### GaInTe2 (I222): change in volume per atom against pressure

We look for the pressure that brings the change in volume per atom of GaInTe2 (I222) to −3.47 %. A deviation of 0.40 % is allowed. The method is r2SCAN, in GPAW. The available settings are 1, 2, 3 and 4 GPa, and no others.

The calculation at 3 GPa comes first. It gives −9.38 %. The value is below the target. The direction is not yet known. A second run at 1 GPa gives −3.68 %. This is within the tolerance. The search ends.